Matching a set value of maximum zone-centre phonon frequency without LO shift in a screen of crystals that contain vanadium

The question addressed was which of 10 crystals that contain vanadium attains a maximum zone-centre phonon frequency without LO shift of 225 cm⁻¹, within 30 cm⁻¹. The maximum zone-centre phonon frequency without LO shift was calculated successively for single candidates, using PET-OMat-S with UPET.

For each candidate, the mean nearest-neighbour distance was determined in earlier calculations. These values are listed in the following table.

```
candidate  structure  mean nearest-neighbour distance (Å)
V2SnPbH2        Pmm2                                2.209
TaNb2VO10       Amm2                                1.840
NbV2In          Ama2                                2.627
VAlC2            R3m                                1.909
V2Se5           Cmmm                                2.397
Ta2VW3C6          Cm                                2.199
V2Se5           Pbam                                2.387
VSn2SbO6        Amm2                                1.925
VCu2            Immm                                2.477
V3Mn3Sn2       P-6m2                                2.530
```

Earlier results for crystals that contain vanadium show that those with a larger mean nearest-neighbour distance mostly have a lower maximum zone-centre phonon frequency without LO shift. This is used to guide the choice of candidates.

For VAlC2, calculated first, the result was 802 cm⁻¹.

A result above the target was obtained, so V2Se5 (Cmmm) was selected, having a larger mean nearest-neighbour distance of 2.397 Å. The calculation gave 242 cm⁻¹.

The target of 225 cm⁻¹ is thus met within the tolerance, and the search is concluded after two runs.